# Searching crystals that contain fluorine for a target density

We look for a crystal among 10 crystals that contain fluorine with a density of 5.685 g/cm³. A result within 0.090 g/cm³ counts. Each candidate is calculated on its own with PBEsol in Quantum ESPRESSO 7.5. Below is the known mean atomic mass for each candidate.

| candidate | mean atomic mass (u) |
|---|---|
| Na3AlF6 (Fm-3m) | 20.99 |
| CsReN2F2 (C2/c) | 64.19 |
| LiCu2F6 (P321) | 27.56 |
| NaHF2 (I4/mcm) | 15.50 |
| NaAsF6 (R-3) | 26.49 |
| Na2YSe2F (Cmmm) | 51.97 |
| K2AgSbF6 (Fm-3m) | 42.18 |
| Na2ClF (R-3m) | 25.11 |
| ZnPdF6 (R-3) | 35.72 |
| VMnCuF6 (P4_2nm) | 31.49 |

The choice was guided by earlier results for crystals that contain fluorine. In that group, those with a higher mean atomic mass mostly have a higher density.

For ZnPdF6, the first candidate, we get 4.845 g/cm³.

Since the result is too low, we look for a higher mean atomic mass. Na2YSe2F has 51.97 u. Its result is 3.655 g/cm³.

Na2YSe2F did not behave as expected. Its result is further from the target. This shows that mean atomic mass is not the only factor. We keep searching. Since the result is too low, we look for a higher mean atomic mass. CsReN2F2 has 64.19 u. Its result is 5.725 g/cm³.

This is within the tolerance of the target. So this is the crystal we were looking for.